We want the pressure at which Cr4AlCuS8 (F-43m) has a change in volume per atom of -6.395 %, within 0.400 %. The calculations for this are done with PBE in VASP. Only the settings 3, 6, 9 and 12 GPa can be used for the runs, so we have to pick from this list.

The first run, at 3 GPa, gives -3.028 %.
Here is what we know so far: the first run used the end of the range, and its value is too high. The remaining settings all lie on one side of it. Trying 6 GPa next, we get -5.581 %.
The value moved towards the target but did not reach it, so we continue to 9 GPa and get -7.819 %.
So the search ends without a match. The target, -6.395 %, lies between the results of the neighbouring settings 6 GPa and 9 GPa, and neither is close enough. Of the two, 6 GPa comes closest with -5.581 %. If we join the two results with a straight line, it crosses the target at about 7.1 GPa.